# Setting the band gap of CdCl2 (R-3m) by biaxial strain in the (0001) plane

The aim here is to find the biaxial strain in the (0001) plane at which CdCl2 (R-3m) has a band gap of 4.64 eV, give or take 0.02 eV. Each run uses HSE06@PBE in GPAW 26.7.0. Structure relaxation was done separately, with PBE+D3(BJ), ahead of the calculations reported here. The available settings are limited to 0, +1.5, +3 and +4.5 %.

First up is 0 %, giving 4.71 eV. Run one used an extreme setting, and its value was too high. That leaves settings on one side only, and +3 % comes next, giving 4.47 eV. The last two runs, joined by a straight line, suggest about +0.9 %. At +1.5 %, the nearest setting on offer, the result is 4.60 eV. None of the available settings works. Results for 0 % and +1.5 % lie on either side of 4.64 eV, and there is no setting in between. Of the two, +1.5 % is closer at 4.60 eV, and a straight-line estimate reaches 4.64 eV at about +1.0 %.